## A search among crystals that contain ruthenium for a given density of states near the Fermi level

The goal was to identify which of 12 crystals that contain ruthenium has a density of states near the Fermi level of 0.36 states/eV per atom to within 0.03 states/eV per atom. For this purpose, the density of states near the Fermi level was calculated with PBEsol in GPAW, one candidate after another.

The table below gives the known mean atomic mass for every candidate.

<table>
<tr><th>candidate</th><th>structure</th><th>mean atomic mass (u)</th></tr>
<tr><td>MgZrAlRu</td><td>F-43m</td><td>60.9</td></tr>
<tr><td>Sr2RuPbO6</td><td>P4/mmm</td><td>58.0</td></tr>
<tr><td>Al4NiIr2Ru</td><td>Cmmm</td><td>81.5</td></tr>
<tr><td>RuWN</td><td>P4/nmm</td><td>99.6</td></tr>
<tr><td>CoRuSi2</td><td>P4/mmm</td><td>54.0</td></tr>
<tr><td>CoIrRu2</td><td>P-6m2</td><td>113.3</td></tr>
<tr><td>GaRu2</td><td>P6_3/mmc</td><td>90.6</td></tr>
<tr><td>PtRu7</td><td>Fmm2</td><td>112.8</td></tr>
<tr><td>Sr2RuBiO6</td><td>P4/mmm</td><td>58.1</td></tr>
<tr><td>Sr2HfRuO6</td><td>C2/m</td><td>55.1</td></tr>
<tr><td>Ru3Mo</td><td>Pmmm</td><td>99.8</td></tr>
<tr><td>Ni2PtRu3</td><td>Cmmm</td><td>102.6</td></tr>
</table>

Earlier results for crystals that contain ruthenium show that those with a higher mean atomic mass mostly also have a higher density of states near the Fermi level, and this trend guided the choice among the candidates.

The search started with Ru3Mo, whose density of states near the Fermi level comes out as 0.97 states/eV per atom. The value exceeds the target, and we therefore selected MgZrAlRu, whose mean atomic mass of 60.9 u is lower. Its calculation gives 0.74 states/eV per atom. As the value lies above the target, the search continued with Sr2HfRuO6, which has a lower mean atomic mass of 55.1 u and gives 0.27 states/eV per atom. A straight line through the last two results puts the target at a mean atomic mass of about 56.2 u. Of those left, Sr2RuPbO6 comes nearest (58.0 u), and it gives 0.31 states/eV per atom. The value falls short of the target, and we therefore selected Sr2RuBiO6, whose mean atomic mass of 58.1 u is higher. Its calculation gives 0.34 states/eV per atom. Its value matches the target of 0.36 states/eV per atom within the tolerance, so this is the crystal that was sought.